Which of these 12 crystals that contain vanadium has a density of 7.185 g/cm³, give or take 0.200 g/cm³? We work through them one by one with PBEsol runs in VASP. The mean atomic mass of each candidate is already known:

| candidate | structure | mean atomic mass (u) |
|---|---|---|
| Hf2Ti2VN5 | I4/mmm | 57.37 |
| VIr | P4/mmm | 121.58 |
| Zr2V2C3N | R-3m | 41.80 |
| La2ScVO6 | P4/mmm | 46.97 |
| Li7VO6 | R3 | 13.97 |
| TaVN2 | Amm2 | 64.98 |
| TaVMoP3 | P-6 | 70.13 |
| TaVCu6Se8 | P-4m2 | 77.81 |
| NbVNi6 | Pmm2 | 62.00 |
| Ta3Nb2VN6 | P31m | 71.97 |
| VMo | Cmmm | 73.45 |
| NbVCr2O8 | Pmmm | 31.32 |

For crystals that contain vanadium, past results show mean atomic mass and density mostly rising together: a higher mean atomic mass, a higher density. That steers the search.

Run 1 is Li7VO6, and the density comes out as 2.718 g/cm³. Too low, so we chose La2ScVO6, with a higher mean atomic mass of 46.97 u. It gives 6.344 g/cm³. Going by a linear estimate, the target sits at a mean atomic mass of about 54.62 u. We ran Hf2Ti2VN5 (57.37 u), the closest left, and got 9.435 g/cm³. Wrapping up the search here. None of the candidates we haven't tried has a mean atomic mass between 46.97 u and 57.37 u, which is where the results so far and the guiding rule say the wanted crystal should be. La2ScVO6 came closest with 6.344 g/cm³.